Finding the strain along [100] under uniaxial stress that gives InAlN2 (P-4m2) a target band gap

I wanted to find the strain along [100] under uniaxial stress at which the band gap of InAlN2 (P-4m2) reaches 2.072 eV, within 0.006 eV, using r2SCANh calculations in the unnamed plane-wave code. Structural relaxation was done separately, with r2SCAN, before these runs. I can only run calculations at the following settings: 0, +1, +2 and +3 %.

I began with a run at +2 %, which gave 2.113 eV.

With the value too high and only one run done, I chose +1 % as a probe. It gave 2.152 eV.

The linear estimate from the two latest runs is +3.1 %. Taking the nearest setting, +3 %, I obtained 2.074 eV.

The result lies within the tolerance of the target, so no further runs are needed.